At what biaxial strain in the (001) plane does Sr2Pd3PtAs4 (Cm) reach a strain normal to the plane of 3.40 %, within 0.30 %? I worked it out with PET-MAD-S 1.6 calculations in UPET 0.3.1. I can only run the calculations at -2.4, -1.2, +1.2 and +2.4 %, so the answer has to come from one of those settings.

I started at +2.4 % and got -2.32 %. The current value is too low. I went to +1.2 % because a crystal that is stretched in a plane usually gets thinner across it, and that run returned -1.16 %.

From a linear estimate on the last two runs, the target should be at about -3.5 %. I went with -2.4 %, the nearest option, and it gives 3.26 %. That is within the tolerance, so I stopped there.